PBEsol calculations in FLEUR MaX-R8.1 are used to find, among 14 crystals that contain niobium, one with a band gap of 0.70 eV. A result within 0.08 eV counts as a match. Candidates are calculated one by one. HSE06 was used for the preceding structure relaxation. Known values of mean atomic mass for the candidates:

```
candidate     structure  mean atomic mass (u)
Ba2NbGaO6        P4/mmm                    53
NbAuN2             R-3m                    79
NbInO4             P2/c                    45
NbCuN2             R-3m                    46
CsNbO3             P4mm                    55
NbCoGe     half-Heusler                    75
NbAgN2             R-3m                    57
K2TaNbO6            R3m                    45
KNaNb2O6         P4/mmm                    34
BaNbNO2            P4mm                    55
KNbO3              P4mm                    36
NbAlO4         P2_12_12                    31
CaNbNO2            P4mm                    36
KNaTaNbO6          Pmmm                    43
```

Among crystals that contain niobium, those with a higher mean atomic mass mostly have a smaller band gap. The search uses this as a guide.

Starting with KNbO3 gives 1.59 eV. Above the target. The search turns to Ba2NbGaO6, whose mean atomic mass is 53 u, a higher value. Its result is 0.73 eV. Ba2NbGaO6 meets the target with 0.73 eV.